## The linear thermal expansion coefficient at 300 K of TiB2 (P6/mmm) as a function of the share of Ti replaced by Nb

The question is this. At which share of Ti replaced by Nb does the linear thermal expansion coefficient at 300 K of TiB2 (P6/mmm) reach 4.8 ×10⁻⁶/K, within 0.1 ×10⁻⁶/K? Calculations with PBEsol in Quantum ESPRESSO 7.5 will answer it. Calculations are available only at the following settings: 0, 33.3, 66.7 and 100 %.

A first calculation at 0 % yields 4.6 ×10⁻⁶/K. The value from the first run is too low. That run used the outermost setting, so nothing lies further in that direction. We therefore turn to 66.7 %, and obtain 5.0 ×10⁻⁶/K.

A straight line through the last two runs reaches the target at about 33 %. The nearest available setting is 33.3 %. It gives 4.8 ×10⁻⁶/K. That value falls within the tolerance, and the search stops here.